Here the question is at what biaxial strain in the (0001) plane the strain normal to the plane of TlBiSe2 (R-3m) comes to −1.456 % within 0.300 %, and it is answered by PBEsol calculations run in VASP 6.6.1. Only the settings -2.4, -1.2, +1.2 and +2.4 % were accessible in the calculations.

Starting at +2.4 %, the calculation yields −2.832 %. So far the result is too low, and a crystal that is stretched in a plane usually gets thinner across it. The search therefore moves to +1.2 %, where the value is −1.412 %. That is close enough to −1.456 %, and the search concludes after two runs.